## Biaxial strain in the (001) plane needed for a given band gap in ZrHfGe2O8 (I-4)

Target: a band gap of 3.99 eV ± 0.01 eV for ZrHfGe2O8 (I-4). Setting varied: biaxial strain in the (001) plane. Method: PBE, run in VASP. Only the settings -2.25, -1.5, -0.75 and 0 % are available for runs.

The first run, at 0 %, gives 3.91 eV. An extreme setting was tried first, and its value is too low. The search therefore moves to the remaining side, starting with -0.75 %, which yields 3.98 eV. This lies within the tolerance of the target, so no further run is needed. Total: two runs.